For SiO2 (Pna2_1), we search for the thickness of a film with (010) faces that brings the electron affinity to 3.73 eV, allowing a deviation of 0.01 eV. All runs use r2SCAN in the unnamed code. Only the following settings are available for runs: 7.1, 10.7, 14.2 and 17.8 Å.

We begin at 7.1 Å and obtain 3.91 eV. The result at the extreme setting exceeds the target, which leaves settings on a single side. Of these, 14.2 Å is the next to run, and it returns 3.76 eV. We moved in the right direction, but not far enough. The next run, at 17.8 Å, gives 3.72 eV. Since this is within the tolerance, the search is finished after three runs.

The following table gathers each run mentioned above, arranged in the order in which it was made.

```
thickness (Å)  electron affinity (eV)
7.1                              3.91
14.2                             3.76
17.8                             3.72
```